Here is how I looked for the biaxial strain in the (001) plane that brings the volume per atom of Si2GeC (Pmn2_1) to 14.29 Å³, within 0.02 Å³. All runs used PET-OMAD-S in UPET 0.3.1. Only -2.25, -1.5, -0.75 and 0 % are available as settings for these runs.

I started at 0 %, which gave 14.68 Å³.

With the current value too high, and given that stretching a crystal usually gives it more volume, the sensible next step was -1.5 %. It produced 14.42 Å³.

Going by a straight line through the last two points, about -2.25 % should hit the target. The nearest setting, -2.25 %, gave 14.29 Å³.

This lands close enough to the target of 14.29 Å³, and the search ended after three runs.